We want to know at which strain along [1-100] under uniaxial stress the minimum direct gap of AlInO3 (R32) reaches 2.768 eV, within 0.008 eV. We answer this with LDA calculations in SIESTA 5.4.2. Runs are available at 0, +0.75, +1.5 and +2.25 % and at no other settings.

The first run, at 0 %, gives 2.874 eV. With the first run at a limit of the range and its value too high, the remaining choices all lie on one side. The run at +0.75 % yields 2.826 eV. Fitting a straight line through the last two runs, we expect the target near +1.66 %. The closest setting available is +1.5 %, and there the result is 2.768 eV. That is within the tolerance, and the search stops here, after three runs in total.